Aim of this series: the biaxial strain in its plane giving PbPS3 (single layer) a band gap of 2.747 eV within 0.020 eV, found from runs with HSE06 in VASP 6.6.1. The crystal structures had been relaxed with PBE before these calculations. The runs were limited to 0, +1, +2 and +4 %. No other settings were possible.

First run at +4 %: 2.369 eV. The first run had used a setting at one end of the range, and its result was too low. Only settings on one side were left, so +2 % came next. It gave 2.648 eV. The last two results, joined by a straight line, put the target near +1.3 %. The next run was at +1 %, the closest available, and gave 2.755 eV. This result was close enough to the target of 2.747 eV, within the tolerance, and the search was finished.